### Finding the strain along [001] under uniaxial stress that gives HfSi3O8 (C2) a set band gap

Find, with PBE in VASP, the strain along [001] under uniaxial stress that gives HfSi3O8 (C2) a band gap of 5.087 eV within 0.005 eV. The search is restricted to the settings -1.6, -0.8, 0, +0.8 and +1.6 %.

Start at 0 %, which gives 5.100 eV. Too high, and one run shows no direction, so a second run follows at −1.6 %: 5.147 eV.

A linear estimate puts the target at about +0.44 %, so +0.8 % is next and gives 5.076 eV. The target 5.087 eV lies between the results for 0 % and +0.8 %, but neither is within the tolerance. Closest is +0.8 %, with 5.076 eV. A straight line between the two reaches the target at about +0.43 %.